For Fe5Co4Ni (Cmmm), we look for the biaxial strain in the (001) plane at which the density equals 8.58 g/cm³ to within 0.01 g/cm³. Each run uses PBEsol in VASP. Calculations can be done at 0, +0.8, +1.6 and +2.4 % only, which sets the resolution of the answer.

The search begins at 0 %, which gives 8.69 g/cm³. So far the result is too high. It is known that stretching a crystal usually lowers its density. This points to +1.6 % as the next setting, which yields 8.63 g/cm³. A straight line through the last two runs reaches the target at about +2.93 %. The nearest available setting is +2.4 %, which gives 8.58 g/cm³. This is within the tolerance, so the search stops here.